The volume per atom of YF3 (ReO3 type) as a function of share of Y replaced by Al

At what share of Y replaced by Al would the volume per atom of YF3 (ReO3 type) reach 16.35 Å³, within 0.40 Å³? Calculations with PBE in SIESTA 5.4.2 were used to find out. Only a fixed set of settings was available for the simulations: 0, 25, 50, 75 and 100 %.

A first calculation at 75 % yielded 14.37 Å³. Too low, and with only one point the direction was unknown. A second run at 100 % gave 12.16 Å³. A straight line through the last two runs reached the target at about 53 %. The nearest available setting was 50 %, which gave 16.62 Å³. With that, the target of 16.35 Å³ was met, and the search stopped.